Let's find a crystal among 10 crystals that contain hafnium whose density is 12.1 g/cm³, within 0.2 g/cm³. We run MACE 0.3.16 with MACE-MPA-0 on one candidate at a time.

The mean atomic mass is known for each crystal on the list:

```
candidate     structure  mean atomic mass (u)
HfTa3Si4           Pmma                104.21
HfTiS4            I-4m2                 59.10
Zr2HfAl3Ni3        Amm2                 68.66
HfV3N4             Cmmm                 48.42
HfTiN2             P3m1                 63.59
Hf2Al3Au           R-3m                105.82
Zr2HfTaNb4W4       Pmm2                137.41
ZrHf3C2N2          P4mm                 84.84
ZrHf2NbO8          Amm2                 55.76
Zr2HfPb3S9         P3m1                 84.74
```

Among crystals that contain hafnium, earlier results show that a higher mean atomic mass mostly comes with a higher density. This guides which candidate we try next. We begin with HfTiS4. The calculation gives 4.5 g/cm³. This is below the target. The next crystal is Zr2HfTaNb4W4, whose mean atomic mass of 137.41 u is higher. It gives 12.0 g/cm³. So this crystal is the one we wanted, and we are done.